At which strain along [11-20] under uniaxial stress does the volume per atom of Mo3SnSe3S5 (P3m1) reach 18.89 Å³, within 0.02 Å³? This is determined here through PBE+D3(BJ) calculations in VASP. The runs were restricted to -3, -2, -1 and 0 %, and no other settings can be evaluated.

The run at 0 % returns 19.26 Å³. At this stage the result is too high. It is known that stretching a crystal usually gives it more volume. The search therefore moves to -2 %, where the value is 19.02 Å³. A linear estimate from the last two results places the target near -3.1 %. At -3 %, the closest setting available, the value is 18.90 Å³. The value is sufficiently close to the target of 18.89 Å³, and the search is complete after three runs.